### A search by mean nearest-neighbour distance among crystals that contain iron

This search goes through 9 crystals that contain iron to find a mean nearest-neighbour distance of 2.443 Å, within 0.030 Å. We calculate the mean nearest-neighbour distance with SevenNet-0 in SevenNet for one crystal at a time.

We start from the mean atomic mass of each candidate, which the table gives:

```json
[
  {"candidate": "MnFe2 (CdI2 type)", "mean atomic mass (u)": 56},
  {"candidate": "MnFe2Ni5 (Pmmm)", "mean atomic mass (u)": 58},
  {"candidate": "Fe3CoNi2 (C2/m)", "mean atomic mass (u)": 57},
  {"candidate": "Fe3NiPdPt (Amm2)", "mean atomic mass (u)": 88},
  {"candidate": "AlFeF5 (Immm)", "mean atomic mass (u)": 25},
  {"candidate": "MnFeB8 (P2/m)", "mean atomic mass (u)": 20},
  {"candidate": "Ti4CrFe2Ir (R3m)", "mean atomic mass (u)": 68},
  {"candidate": "Fe2Si (P-3m1)", "mean atomic mass (u)": 47},
  {"candidate": "AlFe2Mo (Heusler)", "mean atomic mass (u)": 59}
]
```

Earlier results for crystals that contain iron guide the search. In these crystals, the mean nearest-neighbour distance is mostly larger when the mean atomic mass is higher. A first calculation for Fe3CoNi2 yields 2.499 Å. The result lies above the target. We therefore turn to MnFe2, whose mean atomic mass of 56 u is lower, and obtain 2.429 Å. So the search ends here, with the crystal it looks for.